For MnFe5Se6 (P-3m1), we search for the biaxial strain in the (0001) plane that brings the density to 8.11 g/cm³, allowing a deviation of 0.01 g/cm³. All runs use LDA in the unnamed plane-wave code. Only the following settings are available for runs: -1.2, 0, +1.2 and +2.4 %.

Starting at 0 %, we find 8.22 g/cm³. At this stage the value is too high. Physics helps with the next step: stretching a crystal usually lowers its density. We therefore choose +2.4 %, which gives 8.08 g/cm³.

We now know the target lies between 0 % and +2.4 %. So we choose +1.2 % and obtain 8.12 g/cm³. This result is close enough to the target of 8.11 g/cm³, and we stop here after three runs. Interpolated between the runs, the value would equal 8.11 g/cm³ at roughly +1.50 %.